In-plane stress of PaIr3 (Cu3Au type) as a function of biaxial strain in the (001) plane

For PaIr3 (Cu3Au type), the biaxial strain in the (001) plane that gives an in-plane stress of 9.090 GPa within 1.000 GPa is determined with PET-MAD-S 1.6, using UPET. Only the settings -2.4, -1.2, +1.2 and +2.4 % are available for runs.

A value of −4.820 GPa results from the initial run at −1.2 %.
The value obtained so far is too low. Since more stretching needs more tensile stress, +2.4 % was run next, and 9.757 GPa was obtained.
The tolerance is met, and the search is concluded after two runs.
Interpolated between the calculated points, the setting for exactly 9.090 GPa is about +2.24 %.